We look for the pressure at which Ca3NCl3 (Pm-3m) has a mean nearest-neighbour distance of 2.654 Å. A difference of 0.001 Å is allowed. The runs use PBE+D3(BJ) in VASP 6.6.1. The choice is limited to 0, 0.5, 1 and 2 GPa. A run at a setting in between is not possible.

Our first calculation is at 0 GPa. It yields 2.670 Å. The last run gives a value that is too high. The next setting follows from the fact that pressure usually brings the atoms closer together. It is 0.5 GPa, and it gives 2.662 Å. A linear estimate puts the target at about 1.00 GPa. We choose the nearest setting, 1 GPa. The run gives 2.655 Å. This meets the target. The search is over after three runs.